Locating the share of S replaced by Te at which Cd3SeS2 (Cm) attains a target mean nearest-neighbour distance

The aim is to find the share of S replaced by Te at which the mean nearest-neighbour distance of Cd3SeS2 (Cm) reaches 2.698 Å, within 0.009 Å. This is determined by a series of PBE calculations in the unnamed code. Calculations are available only at the following settings: 0, 25, 50, 75 and 100 %.

At 50 %, the initial calculation yields 2.653 Å.

The result lies below the target. To establish which way to proceed, the calculation is repeated at 75 %, with the result 2.694 Å.

This value satisfies the tolerance, and the search therefore ends.